Calculations with UPET 0.3.1 at the PET-OMAD-S level are used to find the share of Te replaced by Se at which Te (Pm-3m) has a mean nearest-neighbour distance of 2.884 Å ± 0.020 Å. No runs are provided outside the set 0, 25, 50, 75 and 100 %.

A first calculation at 0 % gives 3.146 Å. The search started at an end of the setting range. That run gave a value above the target, so the remaining candidates all lie on one side of it. 50 % is next and gives 2.940 Å.

A linear estimate based on the last two runs gives 64 %. The closest available setting is 75 %. It yields 2.879 Å. The result matches 2.884 Å within the tolerance. The search ends after three runs.

The runs described above are listed below in the order in which they were made.

| share replaced (%) | mean nearest-neighbour distance (Å) |
|---|---|
| 0 | 3.146 |
| 50 | 2.940 |
| 75 | 2.879 |